The question is at which share of Ga replaced by Al the shear modulus of ZnGa4CdO8 (C2/m) equals 75.6 GPa, to within 0.7 GPa. It is answered by MACE-MPA-0 calculations carried out in MACE. Runs are available only at the following settings: 25, 50, 75 and 100 %.

First run: setting 75 %, result 80.2 GPa.

Since the value exceeds the target and a single point gives no slope, a run at 50 % follows. Result: 75.5 GPa.

The search is terminated: the tolerance is satisfied after two runs.